The aim was a volume per atom of 19.861 Å³ for Ge (R-3), with a tolerance of 0.100 Å³, reached by varying the share of Ge replaced by Si. All runs were done in CP2K 2026.2 at the LDA level. Runs were available for 0, 12.5, 50, 87.5 and 100 %, and only for these.

Starting at 87.5 %, the calculation returned 17.714 Å³. Too low so far. The direction could not be told from one run, so a run at 100 % was added, which gave 17.429 Å³. Since the last change went in the wrong direction, the search turned to 12.5 %. The result was 19.456 Å³. A further step in the same direction, to 0 %, gave 19.813 Å³. This was within the tolerance, and the search ended after four runs.

The table below lists each run described above, in chronological order.

| share replaced (%) | volume per atom (Å³) |
|---|---|
| 87.5 | 17.714 |
| 100 | 17.429 |
| 12.5 | 19.456 |
| 0 | 19.813 |